The question is at which biaxial strain in the (001) plane the mean nearest-neighbour distance of BaAl2Si2 (Pnma) reaches 2.6791 Å, within 0.0010 Å. Calculations with PBE in VASP are used to answer it. No settings other than -2.25, -1.5, -0.75 and 0 % can be run.

The first setting tried is 0 %. It gives 2.6842 Å.

Because stretching a crystal usually moves its atoms apart, the search can respond to a value that is too high in a definite way. It continues with -1.5 %. That run gives 2.6711 Å.

A linear estimate based on the two most recent runs gives about -0.58 %. The nearest setting available is -0.75 %, and the result there is 2.6791 Å.

This meets the target of 2.6791 Å within the tolerance. Three runs were needed in total.

The table below lists all runs described above. They appear in the order in which they were made.

```json
[
  {"strain (%)": 0, "mean nearest-neighbour distance (Å)": 2.6842},
  {"strain (%)": -1.5, "mean nearest-neighbour distance (Å)": 2.6711},
  {"strain (%)": -0.75, "mean nearest-neighbour distance (Å)": 2.6791}
]
```